Goal: among 10 crystals that contain zirconium, find one with a density of 3.887 g/cm³, within 0.300 g/cm³. Density is calculated one candidate at a time with PBE in CP2K.

The table lists the known mean atomic mass of each candidate.

```
candidate              mean atomic mass (u)
Ba2SrZr3O9 (Cmmm)                      52.0
Ca2ZrTiO6 (Amm2)                       31.5
Zr2Hf2CN2 (R3m)                        82.8
ZrHfO4 (I4_1md)                        55.6
ZrTa3Nb2Sn2 (Pmm2)                    132.2
ZrHfSiN4 (I2_12_12_1)                  50.5
Zr2Si3C5 (R3m)                         32.7
ZrHfTiSiO8 (I-4m2)                     39.5
ZrHfW2Si2 (P-62m)                     115.6
ZrHfSn2Pb4O12 (Amm2)                   76.4
```

Earlier results on crystals that contain zirconium show a trend: where mean atomic mass is higher, density is mostly higher. Candidates are chosen with this in mind.

First candidate: ZrTa3Nb2Sn2. Density: 11.226 g/cm³. This is too high, so a crystal with a lower mean atomic mass comes next: ZrHfTiSiO8, whose mean atomic mass is 39.5 u. It gives 5.603 g/cm³. The result is above target, so Ca2ZrTiO6, with a lower mean atomic mass of 31.5 u, is next. It gives 3.862 g/cm³. The result is close enough to 3.887 g/cm³, so this crystal is the one. Search finished.